# Band gap of Y2SO2 (P-3m1) as a function of biaxial strain in the (11-20) plane

To locate the biaxial strain in the (11-20) plane that brings the band gap of Y2SO2 (P-3m1) to 2.63 eV (tolerance 0.01 eV), we carried out a series of PBEsol calculations with CP2K. All structures used here were relaxed beforehand with PBE. Calculations are available only at the following settings: -1, 0, +1 and +2 %.

The first setting, +1 %, gives a value of 2.74 eV. As the result lies above the target and a single run does not indicate which way to proceed, we tried -1 %, which gives 2.86 eV.

A linear estimate from the last two results places the target near +2.8 %. At the closest available setting, +2 %, we obtain 2.63 eV. This lies within the tolerance of the target value, and the search therefore stops here.